At which strain along [010] under uniaxial stress does the density of FeCo3Ni3Pt (Pmm2) reach 10.92 g/cm³, within 0.01 g/cm³? EAM calculations in LAMMPS answer this. The answer is limited to the computed settings, which are -2.4, -1.2, 0, +1.2 and +2.4 %.

Starting at 0 %, the run gives 11.05 g/cm³.
The value so far is too high. Since stretching a crystal usually lowers its density, the next run uses +1.2 %, which gives 10.99 g/cm³.
A linear estimate through the last two points gives about +2.6 %, so the next run is at +2.4 %. It yields 10.92 g/cm³.
This is within the tolerance of the target, and the search ends after three runs.